Target: lattice parameter a of Sr2ScRuO6 (R-3) equal to 5.64 Å within 0.01 Å, varying share of Sr replaced by Ca. Method PBE, code VASP. There are no runs outside 0, 25, 50, 75 and 100 %, so intermediate settings cannot be checked.

A first run at 50 % yields 5.66 Å. That is too high, and one run does not show which direction helps, so I ran 75 % as well: 5.64 Å. That is close enough to 5.64 Å to be within the tolerance, so no further runs are needed.